At which biaxial strain in the (0001) plane does the volume per atom of Ge2Sn (P-6m2) come to 27.668 Å³, within 0.050 Å³? I used GFN1-xTB calculations in tblite to find out. Only the settings -1, 0, +1 and +2 % are open to calculation here.

The first run, at 0 %, gives 26.934 Å³. The current value is too low. From physics, stretching a crystal usually gives it more volume. The next setting is therefore +1 %, and there the value is 27.295 Å³. A straight line through the two latest runs points to about +2.0 %. The nearest available setting is +2 %, where I obtained 27.677 Å³. The result meets the target of 27.668 Å³ within the tolerance, so the search ends after three runs.